## Adjusting biaxial strain in the (001) plane to reach a specified mean nearest-neighbour distance in Co3NiSi8 (I4/mmm)

The aim is to find the biaxial strain in the (001) plane at which Co3NiSi8 (I4/mmm) has a mean nearest-neighbour distance of 2.332 Å, within 0.001 Å. Each run is a PET-OMat-S calculation in UPET. No settings other than -2, -1, 0, +1 and +2 % can be run.

The search begins at 0 %, which gives 2.317 Å. Because stretching a crystal usually moves its atoms apart, a value that is too low calls for a move toward +2 %. That run gives 2.332 Å. That meets the target of 2.332 Å. Search complete.